Using VASP with HSE06, the electron affinity is calculated for one candidate at a time, to find which of 16 films with (110) faces has a value of 4.6 eV, within 0.1 eV. The crystal structures used here had been relaxed beforehand with a different method, PBEsol. Earlier calculations give the band gap for every candidate, as shown in the following table.

```
candidate,crystal structure,film,band gap (eV)
AlP(110),zinc blende,7.7 Å,2.086
VGaS4(110),Cmcm,16.9 Å,1.503
YScN2(110),P4/mmm,11.7 Å,0.991
ZnCdTe2(110),I-42d,4.4 Å,2.977
HgTe(110),zinc blende,13.8 Å,0.870
ZnSe(110),–,"8 Å, Se at the surface",3.018
In3SbAs2(110),–,"13 Å, Sb at the surface",0.974
KTi2AlO6(110),Amm2,6.4 Å,1.532
ScPdSb(110),half-Heusler,4.4 Å,0.874
CsF(110),rock salt,8.5 Å,5.714
AgCl(110),–,"10 Å, Ag at the surface",2.392
Sc2Ga3N5(110),–,"8 Å, Sc at the surface",1.544
CdSe(110),zinc blende,8.6 Å,2.322
CdSnAs2(110),I-42d,6.5 Å,0.750
KH(110),rock salt,15.9 Å,3.270
RbBr(110),CsCl type,8.6 Å,4.647
```

Among films with (110) faces, the electron affinity has mostly been found to decrease as the band gap becomes larger in earlier results, so this helped decide which candidate to try next. The search starts with KH(110), which gives 0.8 eV. The value is too low. The next choice is therefore CdSnAs2(110), which has a smaller band gap of 0.750 eV, and its result is 4.6 eV. Since this lies within the tolerance, this crystal is the one being searched for.